## Finding the biaxial strain in the (001) plane that gives GaAs (zinc blende) a chosen phonon-limited hole mobility at 300 K normal to the strained plane

Using PBEsol in Quantum ESPRESSO 7.5, we search for the biaxial strain in the (001) plane at which the phonon-limited hole mobility at 300 K normal to the strained plane of GaAs (zinc blende) equals 438.59 cm²/(V s), give or take 20.00 cm²/(V s). For the mobility, the bands were fitted to HSE06 in VASP, and the electron–phonon couplings come from a GGA in Quantum ESPRESSO. Since calculations could be done at -4.5, -3, -1.5 and 0 % only, the question must be answered among these values.

We begin at -4.5 % and obtain 842.65 cm²/(V s).

Too high at the outermost setting: the remaining candidates all lie on one side. Moving to -3 %, we obtain 699.54 cm²/(V s).

The linear estimate from the last two runs is about -0.3 %. The nearest setting we can use is 0 %, giving 404.60 cm²/(V s).

The results at -3 % and 0 % bracket the target. A run at -1.5 %, between them, yields 489.08 cm²/(V s).

The results for the adjacent settings -1.5 % and 0 % straddle 438.59 cm²/(V s), and neither is close enough. Of the two, 0 % is nearer, giving 404.60 cm²/(V s). Drawing a straight line between the two results, one would expect to reach the target at about -0.6 %.

The complete sequence of runs is set out in the following table.

```
strain (%)	phonon-limited hole mobility at 300 K normal to the strained plane (cm²/(V s))
-4.5	842.65
-3	699.54
0	404.60
-1.5	489.08
```